Searching among crystals that contain oxygen for a target density

We search among 8 crystals that contain oxygen for a crystal with a density of 5.9 g/cm³, within 0.1 g/cm³. We calculate the density for one candidate at a time with PBEsol in GPAW 26.7.0.

The candidates and their known mean atomic mass are as follows.

```
candidate	structure	mean atomic mass (u)
BaSrTiSnO6	Pmm2	48.75
Lu2YScO6	R3	57.98
ZnHgSO	P3m1	78.51
Ca2TiSnO6	I4/m	34.27
BaSrMn2O6	P6_3/mmc	43.08
SrCaZr2O6	P4/mmm	40.61
Y4Hf2TiSnO14	C2/m	50.14
Si2N2O	Cmc2_1	20.04
```

Earlier results for crystals that contain oxygen show that those with a higher mean atomic mass mostly have a higher density, and this guides the choice of candidates. The search begins with Ca2TiSnO6, which yields 4.8 g/cm³. The result lies below the target, which points to BaSrTiSnO6 with its higher mean atomic mass of 48.75 u. It yields 6.2 g/cm³. From a straight line through the two most recent results, the target corresponds to a mean atomic mass of about 45.65 u. The closest remaining crystal is BaSrMn2O6 (43.08 u), with a result of 5.9 g/cm³. The value matches the target of 5.9 g/cm³ within the tolerance, so this crystal ends the search after three runs.